Runs in UPET with PET-OMAD-S+D3(BJ) are used to find the pressure at which the isotopically pure lattice thermal conductivity at 300 K of K2Se (antifluorite) comes to 4.98 W/(m K), to within 0.05 W/(m K). The choice is restricted to 0, 1, 2 and 4 GPa.

A first run is made at 4 GPa. It gives 5.12 W/(m K).
Since the first run sat at the edge of the available settings and its value was too high, the remaining settings all lie on one side. Of these, 1 GPa is tried next and gives 4.46 W/(m K).
The target lies between the results at 1 GPa and 4 GPa, so the next run is at 2 GPa. It gives 4.99 W/(m K).
That meets the target of 4.98 W/(m K) within the tolerance, so no further runs are needed.
Interpolated between runs, the value would be exactly 4.98 W/(m K) at about 1.98 GPa.